### Screening crystals that contain germanium for a target minimum direct gap

The aim of this search is to find which of 10 crystals that contain germanium has a minimum direct gap of 3.92 eV, within 0.10 eV. The minimum direct gap is calculated for one candidate at a time with LDA in VASP. Prior to these calculations, the crystal structures had been relaxed with r2SCAN. Each candidate's mean atomic mass, known beforehand, is given in the following table.

| candidate | structure | mean atomic mass (u) |
|---|---|---|
| Ba2ZnGe2O7 | P-42_1m | 49.8 |
| HgGeS | P3m1 | 101.8 |
| Si7Ge | C2/m | 33.7 |
| Ge2SnO6 | C2/c | 40.0 |
| SiGeO4 | P2 | 27.5 |
| SiGe | zinc blende | 50.4 |
| Ba2CdGe2O7 | P-42_1m | 53.7 |
| Si3GeO8 | C2/m | 23.7 |
| Si2Ge | Imm2 | 42.9 |
| SiGeO4 | P6_3mc | 27.5 |

For crystals that contain germanium, a higher mean atomic mass has mostly been accompanied by a smaller minimum direct gap in earlier results. This relation is used to direct the search.

The first candidate is Si7Ge, whose minimum direct gap comes out as 0.52 eV.

The result lies below the target. Accordingly, Si3GeO8 was selected, whose mean atomic mass of 23.7 u is lower. Its calculation yielded 3.97 eV.

This crystal is therefore the one sought, and the search is concluded after two runs.